A search was made for the shear strain between [001] and [010] at which the mean nearest-neighbour distance of ZrHf2TiN4 (C2/m) equals 2.1926 Å to within 0.0008 Å, using r2SCAN as implemented in the unnamed plane-wave code. Calculations are available only at 0, +1.5, +3 and +4.5 %, so the search is confined to these settings.

At 0 %, the initial run yields 2.2088 Å. With the first run placed at one end of the range of settings and its result too high, the remaining candidates all lay on one side, and the following run, at +3 %, gave 2.2005 Å.

The previous step fell short of the target, so the setting was taken further, to +4.5 %, where the value is 2.1931 Å. This lies within the tolerance, and the search ended there.